### Crystals that contain nitrogen screened by band gap

The question is which of 14 crystals that contain nitrogen reaches a band gap of 4.099 eV to within 0.100 eV. Candidates are calculated one after another with G0W0@LDA in ABINIT. Before these calculations, all structures were relaxed with PBE. The mean atomic mass of each candidate is already known and is listed below.

```
candidate          mean atomic mass (u)
AlIn2N3 (P-3m1)                   49.77
InBN2 (P3m1)                      38.41
ScInN2 (P4/mmm)                   46.95
ScAlN2 (P3m1)                     24.99
Ga2InN3 (P-3m1)                   49.38
AlN (P6_3/mmc)                    20.49
AlN (rock salt)                   20.49
YScAlN3 (P3m1)                    33.81
ScN (zinc blende)                 29.48
Sc2AlN3 (P-3m1)                   26.49
YScGaN3 (P3m1)                    40.93
ScN (P6_3/mmc)                    29.48
GaN (P6_3/mmc)                    41.87
YScInN3 (P3m1)                    48.45
```

Earlier results for crystals that contain nitrogen show that those with a higher mean atomic mass mostly have a smaller band gap. This guides the choice of candidates.

The calculation of Ga2InN3, as first candidate, yields 1.127 eV.

This is too low, so a crystal with a lower mean atomic mass is taken next: ScN (zinc blende), with 29.48 u. It gives 3.565 eV.

The last two results, taken on a straight line, point to a mean atomic mass of about 25.12 u. The next candidate is therefore ScAlN2 (24.99 u), giving 4.107 eV.

ScAlN2 meets the target of 4.099 eV with 4.107 eV, after three runs.